We look for the biaxial strain in the (001) plane at which ZrTi3Si3Ge (Pm) has a density of 5.17 g/cm³. A deviation of up to 0.01 g/cm³ is accepted. The calculations use PBEsol in VASP 6.6.1. Calculations are available only at 0, +1.2, +2.4 and +3.6 %.

At +2.4 %, the first run gives 5.10 g/cm³. The current value is too low. From physics, stretching a crystal usually lowers its density. The search therefore moves to +1.2 %. This run gives 5.17 g/cm³. The result lies within the tolerance. The search took two runs in total.